### Matching a required effective hole mass among crystals that contain magnesium

The search is for a crystal among 9 crystals that contain magnesium whose effective hole mass is 1.6 mₑ, within 0.1 mₑ. Candidates are calculated one at a time with LDA in SIESTA. The structures entering these calculations are those obtained earlier by relaxation with r2SCAN. The table below lists the band gap of each candidate, taken from calculations made earlier.

```
candidate      structure  band gap (eV)
CaMg4PbS6O24         P-3            4.8
Mg2Zn3O5            Imm2            1.6
MgZn2Cd2Te5          R3m            0.7
Mg6ZnO7           I4/mmm            3.0
Mg3Cd3Te4S2           Pm            0.7
Mg2TiSiO6             R3            3.4
Mg2Ag4GeSnSe8         C2            0.3
MgCdSi2As2P2          C2            1.4
MgZn2O3               Cm            1.6
```

Among crystals that contain magnesium, a larger band gap has mostly gone together with a larger effective hole mass in earlier results, and the choice of candidates follows this trend. For Mg2Zn3O5, the first candidate, the calculated effective hole mass is 1.2 mₑ. Too low a result calls for a larger band gap. The choice falls on Mg6ZnO7, whose band gap is 3.0 eV, and it gives 0.8 mₑ. With Mg6ZnO7, the value moved away from the target instead of toward it. Evidently the band gap is not the only factor, and the search goes on. To raise the value, a crystal with a larger band gap is needed. Mg2TiSiO6, with 3.4 eV, gives 1.6 mₑ. The result agrees with 1.6 mₑ within the tolerance, which identifies this crystal as the one sought.